Among 11 crystals that contain nitrogen, one with a Young's modulus of 69.5 GPa, within 6.0 GPa, is sought. The Young's modulus is calculated for one candidate at a time at the SevenNet-0+D3(BJ) level with SevenNet 0.13.0.

Below, the candidates are given with the volume per atom known from earlier calculations.

| candidate | structure | volume per atom (Å³) |
|---|---|---|
| YSc3Al4In4N12 | P3m1 | 11.1 |
| YAl2GaN4 | P-42m | 12.6 |
| AlN | wurtzite | 10.4 |
| Mg4Hf2SiSnN8 | P1 | 13.0 |
| Sc5GaN6 | C2/m | 10.9 |
| Y2ScInN4 | R3m | 13.2 |
| SiSnN2O | Cc | 15.1 |
| Hf5SiN8 | F-43m | 12.2 |
| ZnGeN2 | R3m | 11.7 |
| TiSiN2O | Cc | 14.2 |
| Th2SeN2 | I4/mmm | 20.3 |

For crystals that contain nitrogen, it is known from earlier results that the Young's modulus is mostly lower where the volume per atom is larger. This relation is applied when candidates are chosen.

The first candidate, ZnGeN2, yields a Young's modulus of 174.8 GPa. A larger volume per atom is sought next because the value is too high, and SiSnN2O, with a volume per atom of 15.1 Å³, gives 107.2 GPa. The result lies above the target, and the next candidate is therefore Th2SeN2, whose volume per atom is larger at 20.3 Å³. A value of 72.7 GPa is obtained. The target of 69.5 GPa is thus met by this crystal, and no further candidates were examined.